### Selecting by maximum zone-centre phonon frequency without LO shift among crystals of three elements

In this section I look among 15 crystals of three elements for one whose maximum zone-centre phonon frequency without LO shift is 209.1 cm⁻¹, to within 30.0 cm⁻¹. Each candidate was calculated in turn with PET-OMAD-S, using UPET 0.3.1. Earlier calculations provide the bulk modulus of every candidate, and I collect them here.

| candidate | bulk modulus (GPa) |
|---|---|
| Ge4SnPb (P3m1) | 48.04 |
| Ga3AlN4 (P3m1) | 187.03 |
| TiPtMo6 (Pm-3) | 244.28 |
| Ta2Al5Pt (P4/mmm) | 144.77 |
| LiAgCl2 (P4/mmm) | 46.37 |
| Sc3InB (Pm-3m) | 75.11 |
| LiCoSe2 (R-3m) | 58.78 |
| SnPbTe2 (R-3m) | 39.86 |
| Sn3Sb2Te6 (C2/m) | 38.50 |
| ScAuO2 (R-3m) | 148.50 |
| Cd2TeSe (I-42d) | 45.20 |
| LiAl2Pt (Heusler) | 120.94 |
| GaBO3 (R-3c) | 197.24 |
| SrAgO2 (P4/mmm) | 98.99 |
| CdSe2C2 (Pc) | 62.86 |

Earlier results for crystals of three elements show that those with a higher bulk modulus mostly have a higher maximum zone-centre phonon frequency without LO shift. I use this to guide the choice of the next candidate.

I began with Sn3Sb2Te6, for which the maximum zone-centre phonon frequency without LO shift comes out as 122.8 cm⁻¹.

Since the value falls short of the target, the next candidate should have a higher bulk modulus. I chose LiCoSe2 (58.78 GPa) and obtained 268.9 cm⁻¹.

The straight line through the previous two points meets the target at a bulk modulus near 50.48 GPa. I chose Ge4SnPb, at 48.04 GPa, as the nearest remaining candidate and found 247.6 cm⁻¹.

As the value is too high, I went on to SnPbTe2, whose bulk modulus of 39.86 GPa is lower. The calculation gives 108.9 cm⁻¹.

Too low. The next choice is therefore LiAgCl2, with a higher bulk modulus of 46.37 GPa. Its result is 208.6 cm⁻¹.

The search is over: this is the crystal that meets the target of 209.1 cm⁻¹.